Which of 10 films with (101) faces has an electron affinity of 3.171 eV within 0.090 eV? Electron affinity is calculated one candidate at a time with HSE06@PBE in GPAW. Crystal structures relaxed with PBEsol before these calculations.

Known band gaps of the candidates, taken from earlier calculations, are listed below.

```
candidate	crystal structure	film	band gap (eV)
LaBiSe2O(101)	P4/nmm	7.9 Å	0.830
ZrO2(101)	P4_2/nmc	5.9 Å	5.721
NaMgAs(101)	P4/nmm	11.2 Å	1.067
NaGaTe2(101)	I4/mcm	13.0 Å	1.391
ZnGa2S4(101)	–	9 Å, S at the surface	3.215
InTlSe2(101)	I4/mcm	10.4 Å	1.844
Pt3SeS2(101)	–	9 Å, Se at the surface	0.938
HfO2(101)	–	9 Å, O at the surface	6.200
ZnGa2S3O(101)	–	9 Å, O at the surface	3.751
KAlTe2(101)	I4/mcm	5.3 Å	3.029
```

Among films with (101) faces, those with a larger band gap have mostly had a smaller electron affinity in earlier results, which guides the search.

Candidate 1 is LaBiSe2O(101), with an electron affinity of 3.984 eV.

The result is too high, which points to a larger band gap. The next candidate is therefore KAlTe2(101), with a band gap of 3.029 eV, and it gives 1.962 eV.

A straight line through the last two results gives a band gap of about 1.714 eV. The nearest candidate left, InTlSe2(101) with 1.844 eV, gives 3.304 eV.

After three runs, the search stops without a result. Its rule and the values found so far call for a band gap between 1.844 eV and 3.029 eV, and no candidate left to try lies in that range. The closest value, 3.304 eV, belongs to InTlSe2(101).